The aim here is to find the biaxial strain in the (001) plane at which TiTaNbC3 (I4mm) has a strain normal to the plane of 0.4 %, within 0.1 %, using PBEsol calculations in CP2K 2026.2. The workflow supports runs at the following settings only: -1.6, -0.8, +0.8 and +1.6 %.

The search begins with a run at +1.6 %. The result is -0.6 %. Because a crystal that is stretched in a plane usually gets thinner across it and the current value is too low, the workflow selects -0.8 % as the next setting. It returns 0.3 %. That is within the tolerance of the target value, and no further runs are needed.